Finding the share of Zn replaced by Mg that gives Zn4Cd4Te5Se3 (Pm) a chosen band gap

We want the band gap of Zn4Cd4Te5Se3 (Pm) to come to 1.9 eV, give or take 0.1 eV, by changing the share of Zn replaced by Mg. Each run is a calculation with GLLB-SC in GPAW. The atomic positions and cell shapes come from an earlier relaxation with r2SCAN. Only the following settings are available for runs: 0, 25, 50, 75 and 100 %.

A first calculation at 100 % yields 2.3 eV.

The result at the extreme setting exceeds the target, which leaves settings on a single side. Of these, 75 % is the next to run, and it returns 1.9 eV.

The value falls within the tolerance, so no further runs are needed. In all, the search took two runs.